## Selecting one of the crystals of space group P6_3 by its band gap

Our task is to find, among 11 crystals of space group P6_3, a crystal whose band gap equals 1.80 eV within 0.10 eV. Calculations with PBEsol in VASP are carried out for one candidate at a time.

The mean nearest-neighbour distance of each candidate is known from earlier calculations and is listed in the following table.

```
candidate	mean nearest-neighbour distance (Å)
LiSe3I	2.6189
GaI3O9	1.8480
Si3Sb4	2.6300
CuIO3	1.8789
AgIO3	1.9595
KScSiO4	1.8535
La3AgGeS7	2.4544
Y3GaCdS7	2.4941
GeSnO4	1.7716
CsNaBeF4	1.8610
AlI3O9	1.8413
```

Since earlier results for crystals of space group P6_3 show that a larger mean nearest-neighbour distance mostly accompanies a smaller band gap, we let the mean nearest-neighbour distance guide the choice.

The first calculation, for Si3Sb4, yields a band gap of 0.00 eV. The value lies below the target, which points to a crystal with a smaller mean nearest-neighbour distance. For La3AgGeS7, with 2.4544 Å, the result is 1.83 eV. The result matches the target of 1.80 eV within the tolerance, so this is the crystal we were looking for.